To find out which strain along [0001] under uniaxial stress brought the volume per atom of CuSn (NiAs type) to 18.37 Å³ (within 0.03 Å³), I did a series of calculations in the unnamed plane-wave code with r2SCAN+SOC. I was limited to runs at -4.5, -3, -1.5 and 0 %, so no intermediate settings were tried.

At 0 %, the first result was 18.56 Å³.

With the result too high, I used the fact that stretching a crystal usually gives it more volume to pick the side of the next step. −3 % gave 18.28 Å³.

A straight line through the last two runs reached the target at about −2.0 %. The nearest available setting was −1.5 %, which gave 18.43 Å³.

I stopped once it was clear that no setting would work. −3 % and −1.5 % are neighbours, and their results enclosed 18.37 Å³, but neither came within the tolerance. A straight line through the two results crosses the target at about −2.1 %. The closest actual result was 18.43 Å³, for −1.5 %.